Calculations with SG4 in VASP are used to find the biaxial strain in the (0001) plane at which the birefringence of LaAlO3 (R-3c) comes to 0.0011, within 0.0009. For this question the available settings are -4.5, -3, -1.5 and 0 %. No other values can be computed.

The first run, at 0 %, gives -0.0176. The search began at the edge of the available settings, where the result came out too low. This leaves one direction open, and the run with -1.5 % gives -0.0112. Following a straight line through the last two runs, the target lies near -4.4 %. The next run uses -4.5 %, the nearest setting, and gives 0.0009. Since this falls within the tolerance, the search is complete after three runs.